Finding the pressure at which LiH (rock salt) reaches a given minimum direct gap

Using PBE in CP2K, we search for the pressure at which the minimum direct gap of LiH (rock salt) lies within 0.020 eV of 3.147 eV. The setting cannot be varied freely here, because results can be obtained at 0, 5, 10 and 20 GPa and at no other values.

A first calculation at 10 GPa yields 2.991 eV. This is too low, and a single run does not tell us which way to go, so we make a second run at 20 GPa. It gives 2.840 eV. The straight line through the two latest runs meets the target at about −0.3 GPa. Taking the nearest available setting, 0 GPa, we find 3.161 eV. The result lies within the tolerance, and the search for 3.147 eV is complete after three runs.